At which share of Se replaced by Te does the volume per atom of In2SeS (R3m) come to 30.25 Å³? The tolerance is 0.10 Å³. Runs are done with PBE+D3(BJ) in GPAW. The choice is limited to 0, 33.3, 66.7 and 100 %. Runs at other settings are not possible.

At 66.7 %, the first calculation gives 29.42 Å³. Below target. With one point the trend is unknown, so 100 % is tried next. Result: 30.28 Å³. This is close enough. The search is complete after two runs.